## Locating a target lattice thermal conductivity at 300 K among crystals that contain gallium

A crystal with a lattice thermal conductivity at 300 K of 11.3 W/(m K), within 1.0 W/(m K), was searched for among 10 crystals that contain gallium. To this end, the lattice thermal conductivity at 300 K was computed with UPET 0.3.1, using PET-OMAD-S, for one candidate at a time. Values of the transverse speed of sound are available from earlier calculations for all candidates and are collected in the following table.

<table>
<tr><th>candidate</th><th>transverse speed of sound (km/s)</th></tr>
<tr><td>AlGaB2N4 (R3m)</td><td>5.58</td></tr>
<tr><td>AlGa3InSb5 (R3m)</td><td>2.15</td></tr>
<tr><td>Ga2In5As7 (R3m)</td><td>2.19</td></tr>
<tr><td>AlGa2In2Sb5 (R3m)</td><td>2.07</td></tr>
<tr><td>AlGa2In2As5 (R3m)</td><td>2.42</td></tr>
<tr><td>GaInB2N4 (I-4)</td><td>4.83</td></tr>
<tr><td>AlGa2In2P5 (R3m)</td><td>2.97</td></tr>
<tr><td>ScGaInN3 (P3m1)</td><td>3.71</td></tr>
<tr><td>AlGa3Bi2As2 (Cmm2)</td><td>2.00</td></tr>
<tr><td>GaSb (zinc blende)</td><td>2.16</td></tr>
</table>

The choice of the next candidate was based on earlier results for crystals that contain gallium, according to which a higher transverse speed of sound is mostly accompanied by a higher lattice thermal conductivity at 300 K.

Initially, AlGa2In2P5 was calculated, and its lattice thermal conductivity at 300 K was found to be 27.0 W/(m K).

The result lay above the target. Accordingly, a candidate with a lower transverse speed of sound was selected, namely AlGa3Bi2As2 (2.00 km/s), which gave 7.9 W/(m K).

A straight line through the last two results put the target at a transverse speed of sound of about 2.17 km/s. Of the candidates left, GaSb came nearest, at 2.16 km/s, and gave 28.2 W/(m K).

This result is too high, so a crystal with a lower transverse speed of sound was chosen next: AlGa2In2Sb5, whose transverse speed of sound is 2.07 km/s. It gave 9.3 W/(m K).

The value being below the target, the next candidate was AlGa3InSb5, which has a higher transverse speed of sound (2.15 km/s). It gave 10.9 W/(m K).

This crystal is therefore the one that was sought, and the search was ended.